## Search over strain along [010] under uniaxial stress for a target density in RbTaO3 (C2/m)

At which strain along [010] under uniaxial stress does the density of RbTaO3 (C2/m) come to 6.289 g/cm³, within 0.005 g/cm³? Calculations with PET-OMAD-S in UPET are used to answer this. Runs are possible at 0, +1.2, +2.4 and +3.6 % only, so the answer has to be one of these settings.

Starting at 0 %, the calculation gives 6.322 g/cm³.
The value so far is too high. Since stretching a crystal usually lowers its density, the next setting is +2.4 %, which gives 6.261 g/cm³.
The last two runs, joined by a straight line, point to about +1.3 %. The run is made at +1.2 %, the nearest available setting, with a result of 6.291 g/cm³.
Here the target of 6.289 g/cm³ is met within the tolerance, after three runs in total.